### Screening crystals that contain indium by Young's modulus

This search goes through 11 crystals that contain indium to find one whose Young's modulus is 62.18 GPa, within 6.00 GPa. Candidates are run one at a time with PET-OMAD-S in UPET 0.3.1.

Earlier calculations have already provided the mean nearest-neighbour distance of these candidates. They are listed here.

```
candidate,structure,mean nearest-neighbour distance (Å)
GaIn2SbAs2,P3m1,2.59
Sc3InN4,Cmmm,2.23
GaIn2P3,I-4m2,2.46
AlGaIn4As6,Cm,2.52
Ba2VInO6,P4/mmm,2.12
Al5In2Sb2As5,R3m,2.53
Al2Ga2InAs5,Cm,2.47
AlGaIn2As4,Cm,2.50
Sc2InN3,P3m1,2.10
In2PBr,Pmn2_1,2.64
ZrHf2In3C6,P2/m,2.31
```

The search is guided by a trend seen in earlier results for crystals that contain indium. Those with a larger mean nearest-neighbour distance mostly have a lower Young's modulus. The first candidate is AlGaIn2As4, and its Young's modulus comes out as 74.74 GPa. That is too high, so the next candidate has a larger mean nearest-neighbour distance: Al5In2Sb2As5, with 2.53 Å. It gives 64.64 GPa. This is the crystal the search was looking for.